### Screening crystals that contain titanium for a target formation energy

This search covers 17 crystals that contain titanium. The aim is a formation energy of −2.7625 eV/atom, with a tolerance of 0.1000 eV/atom, and the formation energy is computed with PBE in CP2K 2026.2 for one candidate at a time. For each candidate, the mean nearest-neighbour distance is known from previous calculations, as listed below.

```
candidate    structure  mean nearest-neighbour distance (Å)
TiNbSe4           Cmmm                               2.5337
Zr3TiO8           Amm2                               2.0084
TiVGe2            Pmm2                               2.6698
TiNbAlC          P-6m2                               2.3210
Ti2V2NiSi3          Pm                               2.4272
Ti2SeN2         Cmc2_1                               2.0156
TiCo6Si2Ge4      P-6m2                               2.4166
TiSi3O8            R3m                               1.6366
HfTi2Pb3O9        P4mm                               2.0441
TiNb              Pmmn                               2.7399
TiTaSi2           Pmm2                               2.6019
Ba2TiRuO6        Fm-3m                               2.1830
TiO2          fluorite                               2.0944
Cs2TiWBr6        P-3m1                               2.8736
TiTaNb2           Pmmm                               2.8474
TiCo6Si5Ge       P-6m2                               2.3676
Ti2SiN            R-3m                               2.2420
```

Earlier results for crystals that contain titanium show that those with a larger mean nearest-neighbour distance mostly have a higher formation energy. We use this to guide the choice of candidates.

The first candidate is TiCo6Si2Ge4, and its formation energy comes out as −0.2859 eV/atom. The target lies lower, so we went to a crystal with a smaller mean nearest-neighbour distance: Zr3TiO8, at 2.0084 Å, which gives −3.2490 eV/atom. The last two results define a straight line that reaches the target at a mean nearest-neighbour distance of about 2.0754 Å. Among those left, TiO2 is closest (2.0944 Å), and its result is −2.7587 eV/atom. This crystal meets the target within the tolerance, so no further candidates were needed after three runs.